### Finding the biaxial strain in the (001) plane that gives TaW6Mo (P2/m) a target density

For TaW6Mo (P2/m), the biaxial strain in the (001) plane is varied until the density comes to 18.465 g/cm³ within 0.040 g/cm³. Runs use VASP 6.6.1 with PBEsol. The available settings are -2, -1, 0, +1 and +2 %. Runs at other settings are not possible.

A first run at 0 % yields 18.053 g/cm³. The current value is too low. Since stretching a crystal usually lowers its density, the next run uses −2 %, which gives 18.443 g/cm³. The result lies within the tolerance of the target, and the search stops after two runs.